The search covers 11 crystals that contain zinc. The goal is a formation energy of −1.10 eV/atom, within 0.09 eV/atom. Each candidate is calculated in turn with PBE in Quantum ESPRESSO 7.5.

Earlier calculations provide the mean nearest-neighbour distance of every candidate. The table shows them.

| candidate | mean nearest-neighbour distance (Å) |
|---|---|
| ZnFeNiAu (Pmm2) | 2.60 |
| ZrZn2 (cubic Laves) | 2.76 |
| Rb2CaZnF6 (P4/mmm) | 2.29 |
| ZnGa2Te4 (I-4) | 2.68 |
| Mg3ZnSi4N8 (P1) | 1.83 |
| HfZn2SiO6 (R3) | 1.89 |
| ZnCdFeNi (Pmm2) | 2.63 |
| La2ZnNiSe6 (R-3) | 2.59 |
| MgZnNF (P-6m2) | 2.05 |
| La2ZnHg (Heusler) | 3.33 |
| Li2ZnO2 (P2_1/c) | 1.92 |

The candidates are crystals that contain zinc. In earlier results for such crystals, a larger mean nearest-neighbour distance mostly went with a higher formation energy. This rule guides the search. The search starts with Rb2CaZnF6, whose formation energy is −2.99 eV/atom. This is below the target. A candidate with a larger mean nearest-neighbour distance is needed, and ZrZn2 (2.76 Å) is chosen. It gives −0.29 eV/atom. A linear estimate from the last two results gives a mean nearest-neighbour distance of about 2.62 Å. The nearest remaining candidate is ZnCdFeNi, with 2.63 Å. Its result is 0.17 eV/atom. This is a step away from the target, contrary to the rule of thumb. The mean nearest-neighbour distance of ZnCdFeNi did not predict it well. The search continues. To bring the value down toward the target, a crystal with a smaller mean nearest-neighbour distance is chosen next: La2ZnNiSe6, at 2.59 Å, which gives −1.07 eV/atom. This crystal matches the target. The search ends after four runs.